Search for a target effective hole mass among crystals that contain strontium

Which of 11 crystals that contain strontium has an effective hole mass of 0.29 mₑ, within 0.05 mₑ? To answer this, the effective hole mass is computed for each candidate in turn, with r2SCAN+D3(BJ) in VASP.

Values of minimum direct gap from earlier calculations are available for all candidates and are given below.

\begin{tabular}{lrr}
\hline
candidate & structure & minimum direct gap (eV) \\
\hline
SrCaBr4 & P4/nmm & 4.163 \\
SrSe & rock salt & 3.205 \\
Na4SrTe2F2 & P4/mmm & 1.071 \\
Sr2PbO4 & Pbam & 2.055 \\
SrSnBr4 & P4/nmm & 3.180 \\
Sr2AuP & Heusler & 1.251 \\
NaSrIn3P4 & P-43m & 0.716 \\
K2SrH2Br2 & P4/mmm & 3.409 \\
SrS & rock salt & 3.354 \\
SrPbCl4 & P4/nmm & 3.985 \\
SrPbH4 & P4/nmm & 1.009 \\
\hline
\end{tabular}

Among crystals that contain strontium, earlier calculations indicate that those with a larger minimum direct gap generally also have a larger effective hole mass, and the selection was made on this basis. The search begins with K2SrH2Br2, which gives 1.20 mₑ. The value exceeds the target. The next candidate therefore has a smaller minimum direct gap: Sr2PbO4, at 2.055 eV, which gives 2.50 mₑ. The result for Sr2PbO4 moved away from the target, contrary to the rule of thumb, so the minimum direct gap does not alone determine the outcome. The search continues. To lower the result, a candidate with a smaller minimum direct gap is selected: NaSrIn3P4 (0.716 eV), giving 0.30 mₑ. This crystal is therefore the one sought.